The in-plane stress of TiAl4Mo (Amm2) should come to -3.52 GPa, within 0.40 GPa. Runs with PBEsol in GPAW 26.7.0 search for the biaxial strain in the (010) plane that gives it. Settings are limited to -2, -1, +1 and +2 %.

The first run, at -1 %, gives -1.91 GPa.

The current result is too high. This points to -2 %, because more stretching needs more tensile stress, and the run at -2 % gives -3.61 GPa.

With this result inside the tolerance, the search is complete.

By interpolation between runs, the value -3.52 GPa falls at about -1.95 %.